La2In8Ir (P4/mmm): the density as a function of the biaxial strain in the (001) plane

The task is to determine the biaxial strain in the (001) plane that brings the density of La2In8Ir (P4/mmm) to 8.23 g/cm³ ± 0.03 g/cm³, by calculations with r2SCAN in VASP 6.6.1. Only the settings 0, +1.2, +2.4 and +3.6 % can be computed.

At +2.4 %, the starting point, the result is 8.04 g/cm³.

The value so far is too low. Since stretching a crystal usually lowers its density, the next setting is 0 %. It gives 8.29 g/cm³.

Since the target falls between the values at 0 % and +2.4 %, +1.2 % is tried next. It gives 8.16 g/cm³.

The results for 0 % and +1.2 %, two neighbouring settings, enclose the target of 8.23 g/cm³, yet neither is within the tolerance. No setting is found. The best available is 0 %, with 8.29 g/cm³. Linear interpolation between the two suggests about +0.6 %.